Calculations with PBEsol in CP2K are used to find at which pressure the lattice parameter a of GaAl3N4 (Pm-3m) comes to 4.083 Å, within 0.004 Å. Runs could be performed at 0, 4, 8 and 16 GPa and at no other settings.

Starting at 16 GPa, the value obtained is 4.035 Å. The value so far was too low. Since pressure usually shortens the lattice parameters, the next run moved to 8 GPa, which gave 4.072 Å. On a straight line through the two latest results, the target falls at about 5.6 GPa, and the run at 4 GPa, the nearest available setting, gives 4.092 Å. The search therefore ends without a match. Its closest result is 4.092 Å, obtained with 4 GPa. The target of 4.083 Å lies between the results for 4 GPa and 8 GPa, and a straight line through them would reach it at roughly 5.8 GPa.

Below, each of the runs described in this section is listed in the order in which it was made.

```
pressure (GPa)	a (Å)
16	4.035
8	4.072
4	4.092
```